Goal: find one of 15 crystals of three elements with a maximum zone-centre phonon frequency without LO shift of 693.82 cm⁻¹, within 20.00 cm⁻¹. Candidates are calculated one by one with PET-OMat-S in UPET 0.3.1. Each candidate's mean atomic mass is already known. It is listed below.

| candidate | structure | mean atomic mass (u) |
|---|---|---|
| Ga2InN3 | I-4m2 | 49 |
| V7WN8 | P-3m1 | 41 |
| Ti8Ge7C | F-43m | 56 |
| Mn2Co3Pt2 | I4/mmm | 97 |
| VWO4 | P2_1/c | 50 |
| HfNiSi2 | P4/mmm | 73 |
| VMo3N2 | C2/m | 61 |
| TaCo2Rh | P4/mmm | 100 |
| Ge4SeS3 | Cmmm | 58 |
| HfTiFe4 | F-43m | 75 |
| SrY2Si2 | P4mm | 64 |
| GaCuAg | P3m1 | 80 |
| Hf3CN2 | Immm | 96 |
| TaRuO4 | Cmmm | 58 |
| Zr3CN2 | Immm | 52 |

Among crystals of three elements, a higher mean atomic mass mostly goes with a lower maximum zone-centre phonon frequency without LO shift. Earlier results show this, and the search uses it.

First we calculate Ga2InN3. The maximum zone-centre phonon frequency without LO shift is 618.18 cm⁻¹.

Too low. We pick a candidate with a lower mean atomic mass, V7WN8 (41 u). The result is 682.85 cm⁻¹.

This crystal is the match. The search took two runs.